We have 11 crystals that contain germanium and want one whose minimum direct gap is 6.9 eV, give or take 0.2 eV. The minimum direct gap is calculated with the unnamed code at the HSE06 level, one crystal at a time. Before these calculations, the crystal structures were relaxed with a different method, PBEsol. The mean atomic mass is already known for all the candidates. It is listed below.

```
candidate                  mean atomic mass (u)
ZrGePb2O6 (Amm2)                             67
ZrSiGe2O8 (Cmm2)                             33
LiGeBO4 (I-4)                                22
Zn2GeO3 (P3m1)                               42
ZrTiGe2O6 (I4mm)                             38
Si14GeSn (P-42m)                             37
CsGeI3 (cubic perovskite)                   117
SiGeO4 (Pmmm)                                27
GeO2 (P3_121)                                35
HfGeN2 (R3m)                                 70
HfSiGe2O8 (Cmm2)                             40
```

We can use earlier results for crystals that contain germanium here: those with a higher mean atomic mass mostly have a smaller minimum direct gap, so this guides the choice.

The first candidate is ZrSiGe2O8. Its minimum direct gap comes out as 4.1 eV. Too low. Following the rule of thumb, we move to a lower mean atomic mass and try LiGeBO4 (22 u), which gives 6.9 eV. This is close enough, so this crystal is our answer after two runs.